This section traces a search for the biaxial strain in the (001) plane at which the density of FeNi (P4/mmm) equals 8.562 g/cm³, within 0.010 g/cm³, based on PET-OMat-S calculations performed in UPET. Calculations are available only at the following settings: -1.5, -0.75, 0, +0.75 and +1.5 %.

At +0.75 %, the initial run returns 8.434 g/cm³. The current value is too low, and the physics offers a clear guide here: stretching a crystal usually lowers its density. Following this, the search turns to 0 %, where the value is 8.496 g/cm³. The last two runs, joined by a straight line, point to roughly −0.80 %. At −0.75 %, the closest setting available, the value is 8.562 g/cm³. The value falls within the tolerance, and the search stops here, having used three runs.